Calculations with VASP 6.6.1, using rev-vdW-DF2, are performed candidate by candidate in order to find which of 12 crystals that contain copper has a density of 12.8 g/cm³, within 0.2 g/cm³.

The mean atomic mass is already known for every candidate and is listed in the following table.

```
candidate   structure  mean atomic mass (u)
FeCuI4           P2/m                104.50
CuBiSeCl2        Cmcm                 84.48
CdCuO2         P4/nmm                 51.99
CuPd2Sn        P4/mmm                 98.77
Cu2AgPt        I4/mmm                107.51
Cu2Ag5Sn5        P3m1                105.00
MgCu3O4          P4mm                 34.87
CuSnS2           P4mm                 61.59
CuGeSn2O4          Cm                 54.70
ZnCu2Pd       Heusler                 74.72
AlCuAg2          P3m1                 76.57
Cd2CuCl2O2     I4/mmm                 55.89
```

The choice is guided by earlier results for crystals that contain copper, in which the density is mostly higher where the mean atomic mass is higher. We begin with Cu2Ag5Sn5, which gives 8.5 g/cm³. This is too low, so a crystal with a higher mean atomic mass is taken next: Cu2AgPt, whose mean atomic mass is 107.51 u. It gives 12.8 g/cm³. This is the crystal that was sought, and the search ends after two runs.